Which of 10 crystals of three elements has a mean nearest-neighbour distance of 2.932 Å, within 0.020 Å? The mean nearest-neighbour distance is calculated one candidate at a time with AM05 in SIESTA. The mean atomic mass of each candidate is already known. It is listed below.

```
candidate  structure  mean atomic mass (u)
NaBeAs      P6_3/mmc                    36
Si5Ge2Sn          Cm                    51
Cr2MoO9        P-3m1                    29
Cu2BrCl         Amm2                    61
Cd4SeS3         Amm2                    78
SrNbO3          R-3c                    46
K4TiO4           P-1                    30
CuAgCl2         P3m1                    61
Ba3SnO         Pm-3m                   109
MgCd2S3         Immm                    58
```

The choice is guided by earlier results for crystals of three elements. In these, the mean nearest-neighbour distance is mostly larger where the mean atomic mass is higher.

1. MgCd2S3 is calculated first. The mean nearest-neighbour distance is 2.658 Å.
2. The result falls short of the target. We move to Cd4SeS3, with a higher mean atomic mass of 78 u, and get 2.534 Å.
3. Cd4SeS3 did not follow the expected trend. Its result moved away from the target, so the mean atomic mass does not explain everything. The search continues. To bring the value up, a crystal with a higher mean atomic mass is chosen. This is Ba3SnO (109 u), which gives 2.942 Å.

This is the crystal sought. The search ends after three runs.